Runs with r2SCAN+D3(BJ)-ATM in the unnamed plane-wave code are used to find the biaxial strain in the (0001) plane at which Ti6AlSiC4 (P-6m2) reaches a density of 4.231 g/cm³. A deviation of up to 0.009 g/cm³ is accepted. Calculations are available only at 0, +1, +2 and +3 %.

At 0 %, the first run gives 4.422 g/cm³.

A result that is too high calls for a change of setting. The change is chosen because stretching a crystal usually lowers its density. +1 % is taken next. It yields 4.357 g/cm³.

By a straight line through the last two results, the target lies at about +2.9 %. Of the available settings, +3 % is nearest. It yields 4.232 g/cm³.

The target of 4.231 g/cm³ is reached within the tolerance. The search ends after three runs.